Finding the right pressure for the density of RuSi (CsCl type)

We looked for the pressure that brings the density of RuSi (CsCl type) to 8.8 g/cm³, with a tolerance of 0.1 g/cm³, using PW91 in SIESTA. The runs were limited to 0, 3, 6 and 12 GPa, so no other settings were available to us.

At 0 GPa, the result is 8.4 g/cm³. So far the value is too low. We know that pressure raises the density, so the next step was 3 GPa, which gave 8.5 g/cm³.

The linear estimate from the last two runs is about 12.0 GPa. We used 12 GPa, the nearest available setting, which gives 8.8 g/cm³. This is close enough to 8.8 g/cm³, and we are done after three runs.